### Selecting from gallium-doped crystals by maximum gap near the Fermi level

Which of the 12 gallium-doped crystals has a maximum gap near the Fermi level of 4.402 eV, within 0.200 eV? We calculate the maximum gap near the Fermi level of one candidate after another with PBEsol in the unnamed code.

For reference, the table lists the distance to the site's neighbours of each candidate, taken from earlier calculations.

| candidate | crystal structure | defect | mean distance to neighbours (Å) |
|---|---|---|---|
| LiAlO2 | P4_12_12 | Ga-doped, cell of 32 atoms | 1.8432 |
| ZnAg2SiTe4 | I-4 | Ga-doped, cell of 40 atoms | 2.6210 |
| ZnCu2SiSe4 | I-4 | Ga-doped, cell of 32 atoms | 2.4905 |
| Si5GeN8 | I-4 | Ga-doped, cell of 56 atoms | 1.9159 |
| NaAlO2 | R-3m | Ga-doped, cell of 64 atoms | 1.9990 |
| La2MgGeO6 | R-3 | Ga-doped, cell of 70 atoms | 1.9638 |
| Sr2NbAlO6 | Fm-3m | Ga-doped, cell of 40 atoms | 1.9556 |
| Al5In3P8 | Cm | Ga-doped, cell of 32 atoms | 2.3751 |
| Rb2SnCl6 | Fm-3m | Ga-doped, cell of 36 atoms | 2.3575 |
| LaAlO3 | R-3c | Ga-doped, cell of 40 atoms | 1.9551 |
| MgZn5O6 | P3m1 | Ga-doped, cell of 36 atoms | 1.8871 |
| Cu2ZnSnS4 | I-4 | Ga-doped, cell of 40 atoms | 2.3125 |

Since earlier results for gallium-doped crystals show that a larger distance to the site's neighbours mostly comes with a smaller maximum gap near the Fermi level, we choose the next candidate with this in mind.

For the first candidate, Ga-doped Cu2ZnSnS4, the calculation gives 0.330 eV.

The result is too low, so we pick Ga-doped LiAlO2, which has a smaller distance to the site's neighbours of 1.8432 Å. Its calculation gives 4.404 eV.

This is the crystal we were looking for, so the search ends here after two runs.